Task: find the strain along [111] under uniaxial stress at which AlAs (zinc blende) has a minimum direct gap of 1.752 eV (tolerance 0.005 eV). Calculations are run with PBE in GPAW 26.7.0. The available settings are limited to -3, -2, -1 and 0 %.

The search begins at -1 %, which gives 1.732 eV. This is too low. The direction is not known from one run, so a second run is made at 0 %. It gives 1.754 eV.

The result lies within the tolerance of the target, so the search was ended after two runs. For exactly 1.752 eV, interpolation between runs gives about -0.09 %.